# Crystals of space group P-6m2 that contain sulfur: screening by formation energy

For 11 crystals of space group P-6m2 that contain sulfur, the question is which one has a formation energy of -0.575 eV/atom within 0.060 eV/atom. Runs use PBE with Quantum ESPRESSO, one crystal at a time.

Earlier calculations give the volume per atom of each candidate, listed below.

```json
[
  {"candidate": "BaSrHf2S6", "volume per atom (Å³)": 25.1},
  {"candidate": "BaSrTi2S6", "volume per atom (Å³)": 22.7},
  {"candidate": "Co2SeS", "volume per atom (Å³)": 13.5},
  {"candidate": "Pb6TeSe4S", "volume per atom (Å³)": 37.2},
  {"candidate": "V2CuAuS4", "volume per atom (Å³)": 16.7},
  {"candidate": "Li6CS", "volume per atom (Å³)": 12.3},
  {"candidate": "BaSrZr2S6", "volume per atom (Å³)": 25.3},
  {"candidate": "CoCuS2", "volume per atom (Å³)": 16.4},
  {"candidate": "Ti3SeS2", "volume per atom (Å³)": 15.6},
  {"candidate": "Ca4MnS5", "volume per atom (Å³)": 26.9},
  {"candidate": "TaSbS2", "volume per atom (Å³)": 21.1}
]
```

Among crystals of space group P-6m2 that contain sulfur, a larger volume per atom has mostly gone with a lower formation energy in earlier results. The choice of the next candidate relies on this, within crystals of space group P-6m2 that contain sulfur only.

The first candidate is TaSbS2, with a formation energy of -0.750 eV/atom. The result falls short of the target. Next is V2CuAuS4, whose volume per atom is smaller at 16.7 Å³, and it gives -0.614 eV/atom. This crystal is the one that was looked for. No further candidates are checked.